### Log: mean nearest-neighbour distance of In2TeSe (single layer) as a function of strain along the line at right angles to a shortest lattice vector under uniaxial stress

Goal: a mean nearest-neighbour distance of 2.742 Å for In2TeSe (single layer), within 0.001 Å, by tuning the strain along the line at right angles to a shortest lattice vector under uniaxial stress. Calculations: r2SCAN in the unnamed code. My runs have to be done at one of -2, -1, 0, +1 and +2 %.

Starting at 0 %, I get 2.749 Å. Result is too high. From physics, stretching a crystal usually moves its atoms apart. Next I ran -2 %, and it gave 2.736 Å. The linear estimate from the last two runs is about -1.1 %. I used -1 %, the closest setting, and got 2.742 Å. Good enough: the result is within tolerance, and I made three runs in total.